Here we look for a crystal with a density of states near the Fermi level of 0.49 states/eV per atom, within 0.03 states/eV per atom, among 15 films with (001) faces. One candidate at a time is calculated with r2SCAN using VASP 6.6.1. From earlier calculations we already know the mean nearest-neighbour distance of each candidate. The table lists them.

```
candidate,crystal structure,film,mean nearest-neighbour distance (Å)
Pt2Mo(001),Immm,12.4 Å,2.7161
ZrN(001),rock salt,15.9 Å,2.2600
ZrC(001),rock salt,11.7 Å,2.3079
HfTa2C3(001),I4/mmm,13.5 Å,2.1964
Ta2NbSi6(001),C222,19.7 Å,2.5760
ThN(001),rock salt,7.7 Å,2.5217
LaGa2(001),Imma,4.2 Å,2.7694
Ni2Cu3(001),C2/m,3.9 Å,2.4076
TiTa2C3(001),Immm,4.7 Å,2.1635
Ti3CN2(001),I4/mmm,19.1 Å,2.1021
NiAs2(001),Pnnm,8.9 Å,2.2819
LiTiO2(001),I4_1/amd,6.3 Å,2.0045
Al3Fe2(001),I4/mmm,7.1 Å,2.4045
LaC2(001),I4/mmm,16.3 Å,1.7203
TiIrSi2(001),P2_1/m,6.0 Å,2.3918
```

For films with (001) faces, earlier results show a common pattern: when the mean nearest-neighbour distance is larger, the density of states near the Fermi level is mostly higher as well. Let's use that to pick candidates.

1. The first candidate is TiIrSi2(001), and its density of states near the Fermi level comes out as 0.77 states/eV per atom.
2. The value lies above the target. A crystal with a smaller mean nearest-neighbour distance is therefore next: HfTa2C3(001), whose mean nearest-neighbour distance is 2.1964 Å. It gives 0.31 states/eV per atom.
3. A straight line through the last two results puts the target at a mean nearest-neighbour distance of about 2.2729 Å. Among the crystals left, NiAs2(001) comes nearest (2.2819 Å), and it gives 0.47 states/eV per atom.

That value is close enough to the target of 0.49 states/eV per atom, and this crystal is the one the search was after. It took three runs.